This search covers 10 crystals of space group R-3. The aim is a minimum direct gap of 4.17 eV, within 0.10 eV, calculated with r2SCANh in the unnamed code, one crystal after another. The structures come from an earlier relaxation with PBE, a different method from the one used here. Known beforehand for all candidates, the mean atomic mass is:

```
candidate  mean atomic mass (u)
MgSiO3                    20.08
ZnSnO3                    46.42
MgGeO3                    28.99
Li2TaAsO6                 36.57
MgTiO3                    24.03
MgSnO3                    38.20
Li2TaSbO6                 41.26
Li2TaVO6                  34.18
Li2TaNbO6                 38.37
Li2TaPO6                  32.18
```

Earlier results for crystals of space group R-3 show that those with a higher mean atomic mass mostly have a smaller minimum direct gap. This guides the choice of candidates.

Li2TaPO6 goes first, with a minimum direct gap of 5.20 eV. Above target, so a higher mean atomic mass is next: Li2TaNbO6 (38.37 u) gives 4.17 eV. That settles it. This crystal is the one sought, found after two runs.